### Which of the crystals of space group P6_3mc that contain tellurium has the wanted volume per atom

Which of 10 crystals of space group P6_3mc that contain tellurium has a volume per atom of 32.8 Å³, within 0.4 Å³? The volume per atom is calculated for one candidate at a time with PET-OMat-S in UPET 0.3.1. The following table gives the known mean atomic mass of each candidate.

```
candidate  mean atomic mass (u)
Zn2TeS                       73
Cd4Te3Se                    114
ZnCdTe2                     108
Cd2TeS                       96
K6ZnTe4                      74
ZnSnTe2                     110
Zn2CdTe3                    104
HgZnTe2                     130
Mg2TeS                       52
ZnTe                         96
```

Among crystals of space group P6_3mc that contain tellurium, a higher mean atomic mass has mostly gone with a larger volume per atom in earlier results. The search uses this to choose among the candidates. For Zn2CdTe3, the first candidate, the calculation yields 31.8 Å³. The next candidate, ZnSnTe2, has a higher mean atomic mass of 110 u, since the last result was too low. It gives 37.2 Å³. The straight line through the previous two results points to a mean atomic mass of about 105 u. The nearest candidate left is ZnCdTe2, whose mean atomic mass is 108 u. The result is 32.9 Å³. This value is close enough to the target of 32.8 Å³. The search among the crystals ends here.